## Screening crystals of space group Cm by formation energy

Using PBE in VASP, the formation energy was calculated for one candidate at a time, to find which of 12 crystals of space group Cm reaches −0.9772 eV/atom, within 0.1000 eV/atom.

For reference, here is the mean nearest-neighbour distance of every candidate, taken from previous calculations.

```json
[
  {"candidate": "Mg5Cd5Se8S2", "mean nearest-neighbour distance (Å)": 2.58},
  {"candidate": "Cu3AgPt", "mean nearest-neighbour distance (Å)": 2.58},
  {"candidate": "AlGa7SbP7", "mean nearest-neighbour distance (Å)": 2.40},
  {"candidate": "Zr3HfC2N2", "mean nearest-neighbour distance (Å)": 2.31},
  {"candidate": "Hf3W4Si5", "mean nearest-neighbour distance (Å)": 2.54},
  {"candidate": "NaZrTiBiO6", "mean nearest-neighbour distance (Å)": 1.98},
  {"candidate": "LuY3O6", "mean nearest-neighbour distance (Å)": 2.25},
  {"candidate": "Si3Pb5C2", "mean nearest-neighbour distance (Å)": 2.37},
  {"candidate": "Zn2Cd3HgSe6", "mean nearest-neighbour distance (Å)": 2.57},
  {"candidate": "SbAs3Te5Se", "mean nearest-neighbour distance (Å)": 2.83},
  {"candidate": "Mg2ZnCd3O6", "mean nearest-neighbour distance (Å)": 2.05},
  {"candidate": "Al2Ga4SbPN4", "mean nearest-neighbour distance (Å)": 2.02}
]
```

Among crystals of space group Cm, a larger mean nearest-neighbour distance has mostly gone with a higher formation energy in earlier results, and the search uses this. First in line is Mg2ZnCd3O6. Its formation energy is −1.6129 eV/atom. Since the value is too low, the next candidate should have a larger mean nearest-neighbour distance. That is LuY3O6, at 2.25 Å, and it yields −3.5600 eV/atom. The result for LuY3O6 moved away from the target, against the rule of thumb, so the mean nearest-neighbour distance is not all that matters. The search continues. Since the value is too low, the next candidate should have a larger mean nearest-neighbour distance. That is SbAs3Te5Se, at 2.83 Å, and it yields −0.0379 eV/atom. That is too high, so a crystal with a smaller mean nearest-neighbour distance comes next: Mg5Cd5Se8S2, with a mean nearest-neighbour distance of 2.58 Å. It gives −0.9467 eV/atom. So this is the crystal we were after, and no further candidates need checking.